For 8 crystals of space group R3m, the question is which one reaches an effective electron mass of 0.51 mₑ within 0.02 mₑ. One candidate after another is calculated with PBE+D3(BJ), using VASP 6.6.1.

Each candidate's band gap, from earlier calculations, appears in the table below.

```
candidate  band gap (eV)
Y3InSe3S3           1.38
InBi2SbS6           0.63
Bi2Te2Se            0.37
YInSe2S             1.33
RbNaCl2O8           4.49
Ca3AsPO8            4.37
Sc2Te2Se            0.41
Mg2AsI              0.81
```

Previous results show a trend within crystals of space group R3m: a larger band gap mostly goes with a larger effective electron mass. The search uses this to choose.

The first candidate is Bi2Te2Se, with a calculated effective electron mass of 0.10 mₑ. This is too low, so a crystal with a larger band gap comes next: Ca3AsPO8, whose band gap is 4.37 eV. It gives 0.52 mₑ. This crystal is therefore the one sought, and the search ends.